**The mean nearest-neighbour distance we want: a search through crystals of space group P-3m1**

I search 11 crystals of space group P-3m1 for a mean nearest-neighbour distance of 2.5916 Å, within 0.0300 Å. Each candidate gets its own LDA calculation in SIESTA.

Each candidate's mean atomic mass, already known beforehand, is in the table below.

| candidate | mean atomic mass (u) |
|---|---|
| WTeSe | 130.14 |
| NbSeS | 67.98 |
| In3Ni2 | 92.37 |
| HfTeSe | 128.35 |
| GaCu2BiO4 | 58.72 |
| Ge3SeS2 | 60.16 |
| LiTi3Se6 | 62.44 |
| Y2Ge2O5 | 44.79 |
| Pb3Te2Se | 159.30 |
| ScBN2 | 20.95 |
| GaCuTeSe | 84.96 |

Among crystals of space group P-3m1, a higher mean atomic mass mostly goes with a larger mean nearest-neighbour distance, according to earlier results. That guides which candidate I try.

My first calculation is for GaCuTeSe and gives 2.4152 Å. Too low, so I move to a higher mean atomic mass. In3Ni2 has 92.37 u and comes out at 2.5905 Å. It falls within the tolerance, so this crystal is the one, found after two runs.